For ZrHfSeS3 (P3m1), the aim is to find the strain along [0001] under uniaxial stress at which the volume per atom comes to 22.59 Å³ within 0.03 Å³. Calculations with MACE-MPA-0+D3(BJ), carried out in MACE, settle the matter. Runs are possible at no settings other than -1, 0, +1 and +2 %, so the question can be answered only to within the spacing of this set.

We begin at 0 %, where the calculation gives 22.41 Å³. It is known that stretching a crystal usually gives it more volume. With the current value too low, this fixes the side on which the search must continue, and the run with +1 % returned 22.61 Å³. This lies within the tolerance, and the search ends here.